# Selecting from crystals of space group P6_222 by band gap

We have 10 crystals of space group P6_222 and want one with a band gap of 3.1 eV, give or take 0.2 eV. The band gap is obtained from LDA calculations in SIESTA, for one candidate after another. As a guide, the following table lists the mean atomic mass of each candidate, which is known beforehand.

| candidate | mean atomic mass (u) |
|---|---|
| CaSeO4 | 30.5 |
| MoC2 | 40.0 |
| MoPb2 | 170.1 |
| MoSn2 | 111.1 |
| SnO2 | 50.2 |
| ZnSe | 72.2 |
| CaSO4 | 22.7 |
| CO2 | 14.7 |
| GeO2 | 34.9 |
| NbSi2 | 49.7 |

We choose with a rule drawn from earlier results for crystals of space group P6_222: a higher mean atomic mass mostly means a smaller band gap. Our first choice is MoC2. Its band gap is 0.0 eV. The value is below the target, so we turn to a crystal with a lower mean atomic mass. For CO2, at 14.7 u, the result is 6.2 eV. A straight line through the last two results puts the target at a mean atomic mass of about 27.4 u. Of the candidates left, CaSeO4 comes nearest (30.5 u), and it gives 2.9 eV. Since the result lies within the tolerance, this is the crystal sought and no further candidates need checking.